The search covers 9 films that contain thorium. The goal is a density of states near the Fermi level of 0.819 states/eV per atom, within 0.020 states/eV per atom. One by one, candidates get a PBEsol calculation in the unnamed plane-wave code.

Earlier calculations supply one number per candidate: its mean nearest-neighbour distance. The table gives these numbers.

\begin{tabular}{lrrr}
\hline
candidate & crystal structure & film & mean nearest-neighbour distance (Å) \\
\hline
ThSb2(100) & – & 9 Å, Sb at the surface & 3.067 \\
ThB6(311) & Pm-3m & 6.2 Å & 1.811 \\
Th3Ge2(101) & P4/mbm & 7.3 Å & 2.870 \\
ThAl2(11-20) & P6/mmm & 11.0 Å & 2.788 \\
ThAg2(10-11) & P6/mmm & 10.3 Å & 2.881 \\
ThPb3(111) & – & 11 Å, Pb at the surface & 3.277 \\
Th2CoN3(100) & Immm & 7.0 Å & 2.066 \\
ThInNi(10-10) & P-62m & 6.3 Å & 2.728 \\
ThSi2(110) & I4\_1/amd & 7.2 Å & 2.606 \\
\hline
\end{tabular}

For films that contain thorium, earlier results point one way. When the mean nearest-neighbour distance is larger, the density of states near the Fermi level is mostly higher too. That helps decide which candidate to try. The search begins with ThAl2(11-20). The calculation gives 0.633 states/eV per atom. That falls short. Next is ThPb3(111), whose mean nearest-neighbour distance is larger at 3.277 Å. The calculation yields 0.809 states/eV per atom. So the search has found its crystal. It took two runs.